Which of the crystals of space group I4/m has the formation energy we want?

Among 12 crystals of space group I4/m, the aim is one with a formation energy of -2.438 eV/atom, give or take 0.100 eV/atom. The formation energy is calculated with r2SCAN in the unnamed code for one candidate after another.

Already on hand for all candidates is the mean atomic mass, given below.

| candidate | mean atomic mass (u) |
|---|---|
| Hf5Se4 | 134.3 |
| Hf5Te4 | 155.9 |
| Sr4CaO5 | 47.1 |
| Hf5S4 | 113.4 |
| BaPt4Si4 | 114.4 |
| Sr2AgSbO6 | 50.1 |
| Sr2HfTiO6 | 49.8 |
| Sr2MgWO6 | 47.9 |
| Sr2LiRuO6 | 37.9 |
| Ag4TeSe5 | 95.4 |
| LaTaPb2O6 | 83.0 |
| Ca2ZrHfO6 | 44.6 |

For crystals of space group I4/m, earlier calculations suggest that the formation energy is mostly higher when the mean atomic mass is higher. The choice of candidates follows that trend.

First up is Hf5Te4, with a result of -0.721 eV/atom. Too high, then. Next is LaTaPb2O6, whose mean atomic mass of 83.0 u is lower, and it yields -2.469 eV/atom. That matches the target of -2.438 eV/atom, so this crystal is the one sought.